**Matching a target ionisation energy within a set of films that contain aluminium**

For 14 films that contain aluminium, the ionisation energy is computed candidate by candidate with PBEsol in the unnamed plane-wave code until one reaches 5.52 eV within 0.07 eV.

For each candidate, the band gap is available from earlier calculations and is given in the table below.

```
candidate	crystal structure	film	band gap (eV)
Al2GaAsP2(010)	Imm2	9.8 Å	0.74
LaAlO3(11-20)	R-3c	10.7 Å	3.74
Al2Ga3InSb6(010)	Cm	19.7 Å	0.48
Cs3AlF6(110)	Fm-3m	9.8 Å	5.06
AlAuTe2(11-20)	P3m1	4.4 Å	1.84
AlGaInSb2P(110)	C222_1	11.5 Å	0.72
Al2InAsP2(11-20)	P3m1	6.0 Å	0.50
AlB2AsP2(11-20)	P3m1	6.7 Å	0.27
AlGa2InSb4(11-20)	R3m	11.0 Å	0.48
ScAl2InO6(010)	P2_1/c	7.7 Å	2.38
AlAs(110)	zinc blende	6.0 Å	0.23
AlGaIn2Sb4(11-20)	P3m1	4.5 Å	1.37
Al2In2PN3(010)	Cm	8.8 Å	0.87
AlN(110)	zinc blende	15.5 Å	2.77
```

Earlier results for films that contain aluminium show that a larger band gap mostly accompanies a higher ionisation energy. This trend guides the choice of candidates. Initial candidate: Al2GaAsP2(010), with 5.41 eV. The last value lies below the target. Moving to a larger band gap, Al2In2PN3(010) (0.87 eV) is calculated, and 5.36 eV is obtained. Contrary to the rule, the result for Al2In2PN3(010) is further from the target. Band gap therefore does not fully control the result. With the result below the target, we continue with AlGaIn2Sb4(11-20), whose band gap is larger at 1.37 eV. It gives 5.14 eV. The rule of thumb fails for AlGaIn2Sb4(11-20), showing that band gap is an incomplete guide. Further candidates are evaluated. Since the result falls short of the target, we turn to a larger band gap and take ScAl2InO6(010), with 2.38 eV, which gives 6.31 eV. A linear estimate in band gap gives about 1.70 eV. The best match left is AlAuTe2(11-20) (1.84 eV), with 5.49 eV. This is the crystal that was sought, and the search ends.